## Searching crystals that contain phosphorus for a target volume per atom

Using PBE in VASP, we calculate the volume per atom of 11 crystals that contain phosphorus one after another until one reaches 22.32 Å³ within 0.50 Å³.

Each candidate's mean atomic mass, known in advance, appears in the table below.

```
candidate     structure  mean atomic mass (u)
AlGaIn2As2P2       Pmm2                  67.3
LuCo4P4        P4_2/nmc                  59.4
Si2P2O           Cmc2_1                  26.8
AlGaIn2P4            Cm                  56.3
AlGa3PN3           P3m1                  38.6
AlGa5P6            P3m1                  46.8
Ga4Sb2AsP           R3m                  78.5
NaGaP2S7             C2                  34.5
GaIn5As4P2           Cm                  83.8
Ti4AlInP2         P-6m2                  49.4
Ba2CoP3          P2_1/c                  71.1
```

In earlier results for crystals that contain phosphorus, the volume per atom is mostly larger where the mean atomic mass is higher. This guides which candidate we examine next.

Starting with LuCo4P4, we find a volume per atom of 12.84 Å³. Since the result is too low, the next candidate has a higher mean atomic mass. For GaIn5As4P2 (83.8 u), we obtain 27.54 Å³. A linear estimate from the last two points suggests a mean atomic mass near 75.1 u. The closest remaining candidate is Ga4Sb2AsP, at 78.5 u, giving 26.08 Å³. The straight line through the last two results meets the target at a mean atomic mass of about 64.9 u, so AlGaIn2As2P2, with 67.3 u, comes next. It gives 24.92 Å³. Search terminated without result. From the results so far and the search rule, the sought crystal should have a mean atomic mass between 59.4 u and 67.3 u. None of the untried candidates falls in this interval. Closest value obtained: 24.92 Å³, for AlGaIn2As2P2.